At which share of Bi replaced by As does the longitudinal speed of sound of BaMg2Bi2 (P-3m1) reach 3.559 km/s, within 0.070 km/s? Calculations with PBEsol in VASP answer this. The search is limited to the settings 0, 25, 50, 75 and 100 %, since runs are possible there and nowhere else.

The first setting is 50 %, and it gives 3.859 km/s.

The value lies above the target. Since the direction is not yet known, a second run follows at 25 %. It gives 3.537 km/s.

That lies within the tolerance around the target of 3.559 km/s. The search stops here.